Ga2TeSe (R3m): finding the biaxial strain in the (0001) plane that gives the wanted volume per atom

For Ga2TeSe (R3m), which biaxial strain in the (0001) plane gives a volume per atom of 26.171 Å³? A result within 0.040 Å³ counts. We find out with MACE-MPA-0+D3(BJ) in MACE 0.3.16. The calculations can be done at -2.25, -1.5, -0.75 and 0 %. No other settings are available.

We start at 0 %. The result is 26.958 Å³.

With the value too high, we look to what we know: stretching a crystal usually gives it more volume. This points to -1.5 %, which gives 26.431 Å³.

The linear estimate from the last two runs is about -2.24 %. The nearest setting is -2.25 %. There we get 26.169 Å³.

At -2.25 %, the value is 26.169 Å³. That meets the target of 26.171 Å³. It took three runs.